The goal is a band gap of 1.815 eV, within 0.200 eV, among 13 crystals that contain sodium. We calculate candidates one by one with r2SCAN in VASP. We relax the crystal structures with PBE before these calculations.

The following table gives the mean atomic mass, known in advance, for each candidate.

| candidate | structure | mean atomic mass (u) |
|---|---|---|
| K4NaCl5 | R-3m | 35.7 |
| NaCrSe2 | C2/m | 58.2 |
| NaSbSe2 | P2/c | 75.7 |
| Na3TaH6O7 | R3 | 21.6 |
| Na2ScTa2O8 | P4/mmm | 44.7 |
| Na3AsS4 | P-42_1c | 34.0 |
| Na6CdCl8 | Fm-3m | 35.6 |
| K3NaLi4S4 | P-43m | 24.7 |
| Na2HCl | P4/mbm | 20.6 |
| CsNaNbSe2 | P3m1 | 81.3 |
| NaLiTa2O6 | Amm2 | 48.8 |
| NaLaSn2O6 | Amm2 | 49.5 |
| NaSbO3 | R-3 | 38.5 |

For crystals that contain sodium, earlier results link a higher mean atomic mass to a smaller band gap in most cases, and we pick candidates accordingly.

1. For Na2ScTa2O8, the first candidate, we get 0.000 eV.
2. This is too low, so we move to a crystal with a lower mean atomic mass: K3NaLi4S4, with 24.7 u. It gives 3.212 eV.
3. A straight line through the last two results puts the target at a mean atomic mass of about 33.4 u. Of the crystals left, Na3AsS4 comes nearest, with 34.0 u. It gives 1.845 eV.

Na3AsS4 meets the target with 1.845 eV, after three runs.